Which pressure puts the minimum direct gap of AlBN2 (P3m1) at 6.130 eV, within 0.020 eV? Calculations with mBJ in VASP settle it. The crystal structures used here were relaxed with PBEsol first. Runs are only available at 0, 4, 8 and 16 GPa.

A first run at 0 GPa gives 5.998 eV. Since the starting run used an extreme setting and fell short, everything left lies on one side of it. 4 GPa is next and gives 6.133 eV.

That meets the target of 6.130 eV within the tolerance, so no further runs are needed. Between the runs, exactly 6.130 eV corresponds to about 3.91 GPa by interpolation.